Calculations with VASP, using r2SCAN, are performed candidate by candidate in order to find which of 12 films with (111) faces has a surface energy of 2.1 J/m², within 0.1 J/m². For each candidate the mean nearest-neighbour distance has been computed before, and the results are set out here.

```
candidate,crystal structure,film,mean nearest-neighbour distance (Å)
Ni(111),fcc,8.1 Å,2.44
FeCo3(111),Cu3Au type,6.0 Å,2.46
Cs2ZrI6(111),Fm-3m,13.3 Å,3.14
Mg2Si(111),antifluorite,11.0 Å,2.70
Ca2Si(111),antifluorite,12.4 Å,3.10
Ni3Sn(111),Cu3Au type,8.5 Å,2.53
CeO2(111),fluorite,6.3 Å,2.31
MgAg3(111),Cu3Au type,4.7 Å,2.87
Cs2TeI6(111),Fm-3m,6.7 Å,3.19
HgPt3(111),Cu3Au type,11.6 Å,2.81
Rb2SnBr6(111),Fm-3m,12.3 Å,2.86
Pd(111),fcc,4.5 Å,2.77
```

Among films with (111) faces, a larger mean nearest-neighbour distance has generally gone together with a lower surface energy in earlier results. The search makes use of this.

Starting with HgPt3(111), one obtains a surface energy of 1.1 J/m².

Being too low, the result points towards a smaller mean nearest-neighbour distance. The choice falls on Ni(111) (2.44 Å), which gives 2.1 J/m².

As the value lies within the tolerance of the target, this crystal is the one sought, found after two runs.